Single layers that contain sulfur: a search on energy above the bulk

Target: an energy above the bulk of 0.33 J/m², within 0.01 J/m². The candidates are 12 single layers that contain sulfur. We run PBE+D3(BJ) calculations in VASP, one crystal after another.

We already have mean nearest-neighbour distances for all candidates from earlier calculations. They are listed below.

```
candidate   mean nearest-neighbour distance (Å)
GaTlSeS                                  2.5391
Nb5S8                                    2.4555
MoS2                                     2.4019
TaInSe2S2                                2.5166
Sb2S2IBr                                 2.6590
TiSn2S6                                  2.5037
SnTeS                                    2.7239
TiSn4S10                                 2.5341
WS2                                      2.4107
W2MoTeS5                                 2.4370
HfPt2Se5S                                2.5102
ZrHf2Se2S4                               2.5685
```

The choice is guided by earlier results for single layers that contain sulfur. They show that a larger mean nearest-neighbour distance mostly comes with a lower energy above the bulk. We start with MoS2. The result is 0.53 J/m². Since the value is too high, we look for a larger mean nearest-neighbour distance. GaTlSeS has 2.5391 Å. It gives 0.33 J/m². This crystal matches the target within the tolerance. The search is done.